One candidate at a time, WC runs in Quantum ESPRESSO look for a crystal among 16 crystals that contain indium with a band gap of 0.403 eV, within 0.090 eV. Each candidate's mean atomic mass is known beforehand and listed below.

```
candidate  structure  mean atomic mass (u)
InPd       CsCl type                110.62
InHO2           Pa-3                 36.96
InCu2Ag        P-3m1                 87.45
Al2InSb3        P3m1                 89.01
InAgI2        I4/mcm                119.12
AlInAsP         P3m1                 61.92
InBO3           R-3c                 34.73
In3Sb2P        I-4m2                103.16
Sc2AlInN4       Cmmm                 35.97
Al2InBi3        P3m1                132.62
GaInCu2O4      P-3m1                 46.95
InN        rock salt                 64.41
GaIn2       fluorite                 99.79
In2MoO6     P4_2/mnm                 46.84
InTe       rock salt                121.21
AlInO2          I4mm                 43.45
```

Since a higher mean atomic mass has mostly meant a smaller band gap for crystals that contain indium in earlier results, the next candidate is picked by its mean atomic mass. The first candidate, InTe, gives 0.000 eV. The result is too low. Next comes In3Sb2P, whose mean atomic mass is lower (103.16 u). It gives 0.000 eV. Since the result falls short of the target, the next candidate is chosen with a lower mean atomic mass. This is InCu2Ag, with a mean atomic mass of 87.45 u, and its calculation yields 0.000 eV. To go up, the next choice is InN, whose mean atomic mass of 64.41 u is lower. It gives 0.000 eV. The result is too low. Next comes GaInCu2O4, whose mean atomic mass is lower (46.95 u). It gives 0.455 eV. The result meets the target of 0.403 eV, which ends the search with this crystal.